At which biaxial strain in the (0001) plane does the volume per atom of SiC5 (P3m1) reach 7.042 Å³, within 0.020 Å³? This was determined by r2SCAN calculations in GPAW. The available settings are limited to -1.5, -0.75, 0, +0.75 and +1.5 %.

At 0 %, the initial calculation yields 7.248 Å³. So far the value is too high. It is known that stretching a crystal usually gives it more volume. The search therefore continues with -1.5 %, and the result is 7.052 Å³. This value meets the target within the tolerance, and the search is therefore complete.